Finding a crystal with a chosen shear modulus among crystals that contain gallium

To find which of 12 crystals that contain gallium has a shear modulus of 20.21 GPa within 0.90 GPa, I calculated the shear modulus for one candidate at a time with rev-vdW-DF2 in VASP.

Here are the volumes per atom of the candidates, taken from calculations done before:

| candidate | volume per atom (Å³) |
|---|---|
| YGa3 (Cu3Au type) | 19.20 |
| AlGaIn2Te4 (P3m1) | 33.56 |
| GaBP2 (P-6m2) | 20.44 |
| GaSBr (Pmmn) | 23.06 |
| GaTe (P-6m2) | 30.66 |
| GaInS2 (C2/m) | 24.19 |
| Mg2Ga2Te2S3 (P-3m1) | 24.08 |
| Ga3InS4 (Cm) | 22.83 |
| GaIn3S4 (Cm) | 25.45 |
| Ga2TeSe (P6_3mc) | 27.89 |
| GaBAsN (P-6m2) | 16.24 |
| Ga2TeSe (R3m) | 27.83 |

Looking at earlier results for crystals that contain gallium, the ones with a larger volume per atom mostly show a lower shear modulus, so the volume per atom serves as a guide in the choice. The calculation for GaTe, the first candidate, gives 15.40 GPa. Too low. A smaller volume per atom should help, so Ga2TeSe (P6_3mc) is next, with a volume per atom of 27.89 Å³, and it gives 16.19 GPa. To bring the value up, the next candidate needs a smaller volume per atom. That is GaIn3S4, with 25.45 Å³, which gives 16.53 GPa. The result is below the target, so I moved to a crystal with a smaller volume per atom, namely GaSBr (23.06 Å³). That gives 20.06 GPa. So this crystal is the one, found after four runs.